### Choice of pressure for a set volume per atom of Cd (hcp)

Which pressure gives Cd (hcp) a volume per atom of 20.940 Å³? The tolerance is 0.070 Å³. Runs with PET-OMAD-S in UPET settle this. Only the settings 0, 1.5, 3 and 4.5 GPa are available for runs.

Run one is at 4.5 GPa. It gives 19.471 Å³.
The result up to now is too low. The relevant fact is that pressure lowers the volume per atom. This points toward 3 GPa. At 3 GPa the value is 19.906 Å³.
A straight line through the last two runs reaches the target at about −0.6 GPa. The nearest available setting is 0 GPa. It gives 20.965 Å³.
This value counts as a match for the target of 20.940 Å³. The search ends here.